Which of 11 crystals of space group F-43m has a volume per atom of 14.79 Å³, within 0.40 Å³? The candidates were calculated one at a time with PBE in VASP to answer this.

Known values of the mean atomic mass for all candidates are collected in the following table.

```
candidate,mean atomic mass (u)
LiPdRhBi,106.31
KNbCdWO6,52.42
YMgInAu,106.25
AlCoMo2,69.45
AlAgRhRu,84.71
Sc2AgSn,79.12
La4CdNi,121.12
MgAl4SnO8,27.07
Mg4SnPbO8,39.37
KNaNbSbO6,37.27
ZnIn4CuO8,51.16
```

For crystals of space group F-43m, previous results indicate that the volume per atom is mostly larger when the mean atomic mass is higher, and the search made use of this.

The first candidate is KNaNbSbO6, whose volume per atom comes out as 12.72 Å³. The value is too low, which points to a crystal with a higher mean atomic mass, and ZnIn4CuO8, whose mean atomic mass is 51.16 u, yields 13.25 Å³. Drawing a straight line through the last two points gives a mean atomic mass of roughly 91.52 u for the target, and the nearest remaining candidate, AlAgRhRu (84.71 u), yields 14.77 Å³. That matches 14.79 Å³ within the tolerance, so this crystal is the one being looked for.